Among 11 crystals that contain barium, I searched for one with a mean nearest-neighbour distance of 3.05 Å, within 0.03 Å. The calculations used r2SCAN+D3(BJ) in GPAW, one candidate per run. This table lists the known mean atomic mass of every candidate.

\begin{tabular}{lrr}
\hline
candidate & structure & mean atomic mass (u) \\
\hline
K2BaS2 & P-3m1 & 55.9 \\
BaAlSi & P-6m2 & 64.1 \\
BaS & rock salt & 84.7 \\
Ba3MgO & Pm-3m & 90.5 \\
Ba2AuAs & Heusler & 136.6 \\
BaSe & rock salt & 108.2 \\
BaAl2C2 & P-3m1 & 43.1 \\
BaS2 & Cmmm & 67.2 \\
BaNa2S2 & P-3m1 & 49.5 \\
BaO & rock salt & 76.7 \\
BaSi2 & P6/mmm & 64.5 \\
\hline
\end{tabular}

The choice was guided by earlier results for crystals that contain barium. In those, a higher mean atomic mass mostly came with a larger mean nearest-neighbour distance.

I started with BaNa2S2, which gives 2.88 Å. That is too low. So the next candidate has a higher mean atomic mass: BaSi2, at 64.5 u. It gives 2.74 Å. The rule of thumb doesn't hold for BaSi2. Its result moved away from the target, so mean atomic mass is not the whole story. Since the result falls short of the target, Ba3MgO is chosen next for its higher mean atomic mass of 90.5 u. Its value is 3.03 Å. So this is the crystal that meets 3.05 Å.